**Searching among crystals of space group P4/mmm for a given maximum zone-centre phonon frequency without LO shift**

We look for a maximum zone-centre phonon frequency without LO shift of 604 cm⁻¹, within 20 cm⁻¹, among 14 crystals of space group P4/mmm. The candidates are calculated one after the other with PBE, run in VASP 6.6.1. Earlier calculations give the mean nearest-neighbour distance of each candidate. The table below lists these values.

```
candidate,mean nearest-neighbour distance (Å)
TiTaCN,2.186
Al2PtRh,2.632
TaCo2Ir,2.643
ZrHfB2,2.434
Co2RhW,2.601
NbSnPb2O6,2.207
ZnPt6Sn,2.793
FeCu3,2.542
Li2GaPb,2.935
Cu2PbPN,2.259
Co2Cu,2.381
GaAlN2,2.088
ZrHfSn2O6,2.244
TaRuC2,2.199
```

We can make use of earlier results for crystals of space group P4/mmm. In those, the mean nearest-neighbour distance and the maximum zone-centre phonon frequency without LO shift mostly move in opposite directions, so a larger mean nearest-neighbour distance points to a lower maximum zone-centre phonon frequency without LO shift.

We begin with TaRuC2. Its maximum zone-centre phonon frequency without LO shift comes out as 552 cm⁻¹. The result falls short of the target. So we look for a smaller mean nearest-neighbour distance and take GaAlN2, with 2.088 Å. Its result is 626 cm⁻¹. From the last two points, a straight line gives a mean nearest-neighbour distance of about 2.121 Å for the target. We pick TiTaCN, whose mean nearest-neighbour distance of 2.186 Å is nearest, and obtain 605 cm⁻¹. The result lies within the tolerance, so we have found the crystal we wanted after three runs.